## Searching sheets that contain germanium for a crystal with a target electron affinity

The task was to identify, among 8 sheets that contain germanium, a crystal with an electron affinity of 4.818 eV ± 0.090 eV. I calculated candidates one by one using HSE06 in VASP. Before these calculations, I relaxed all structures with PBEsol. I start from the band gap of the candidates, which earlier calculations have already determined. The values are listed below.

<table>
<tr><th>candidate</th><th>band gap (eV)</th></tr>
<tr><td>Ge2BrN</td><td>1.260</td></tr>
<tr><td>CdGeCl6</td><td>4.125</td></tr>
<tr><td>GeC</td><td>2.874</td></tr>
<tr><td>GeSnBi4Se8</td><td>0.890</td></tr>
<tr><td>Ge3SnC4</td><td>2.854</td></tr>
<tr><td>GeP</td><td>2.383</td></tr>
<tr><td>CdGeI4</td><td>2.814</td></tr>
<tr><td>GeSnSb4Te4Se4</td><td>0.514</td></tr>
</table>

For sheets that contain germanium, earlier results show that a larger band gap mostly goes with a smaller electron affinity, and I choose the next candidate on that basis. I began with Ge3SnC4, whose electron affinity I calculated as 2.311 eV. To bring the value up, I picked GeSnBi4Se8, with a smaller band gap (0.890 eV), and got 4.811 eV. That matches the target of 4.818 eV within the tolerance, so this is the crystal I was after.